NbRh3 (Cu3Au type): the biaxial strain in the (110) plane at which a target strain normal to the plane is reached

Sought is the biaxial strain in the (110) plane at which NbRh3 (Cu3Au type) has a strain normal to the plane of -0.759 % (within 0.200 %). Calculations with r2SCAN-L in VASP are used for this. Runs can be performed at the following settings only: -3, -1.5, +1.5 and +3 %.

At +3 %, a value of -1.617 % is found in the first run.
Because a crystal that is stretched in a plane usually gets thinner across it, a value that is too low indicates on which side the next setting should lie. The setting -1.5 % was taken and yielded 1.013 %.
About +1.5 % is obtained as a linear estimate from the last two runs. +1.5 % is the nearest setting available, and -0.865 % is found there.
The result lies close enough to the target, and no further runs are needed. In total, three runs were made.